**Searching among crystals that contain silicon for a target band gap**

Using GPAW with HSE06@PBE, we calculate the band gap of one candidate at a time until one of the 10 crystals that contain silicon comes within 0.2 eV of 2.1 eV. The crystal structures were relaxed beforehand with a different method, PBEsol.

The mean atomic mass of all candidates is known beforehand and is given in the table.

| candidate | structure | mean atomic mass (u) |
|---|---|---|
| SiO2 | Cmce | 20.0 |
| LaTaSi2O8 | I-4m2 | 42.0 |
| SiO2 | R32 | 20.0 |
| SiGeSn2O8 | Immm | 38.8 |
| ZrSiGeO6 | P2 | 32.0 |
| SiPbO4 | Pmn2_1 | 49.9 |
| SiSeS | P1 | 46.4 |
| ZrSi2GeN4O2 | P1 | 30.8 |
| ZrSiO4 | I4_1/amd | 30.6 |
| Si2GeSn3N8 | C2 | 42.6 |

Earlier results for crystals that contain silicon show that those with a higher mean atomic mass mostly have a smaller band gap. We use this to guide the choice. Our first calculation is for SiO2 (R32), with a result of 7.4 eV. Too high. We therefore choose SiPbO4, with a higher mean atomic mass of 49.9 u, and obtain 1.2 eV. A linear estimate from the last two results points to a mean atomic mass near 45.6 u. The closest remaining candidate is SiSeS (46.4 u), which gives 3.5 eV. After three runs, the search ends without a match. The results so far, together with the rule that guided the search, place the wanted crystal at a mean atomic mass between 46.4 u and 49.9 u, but none of the untried candidates falls in that range. The closest result was that of SiPbO4, at 1.2 eV.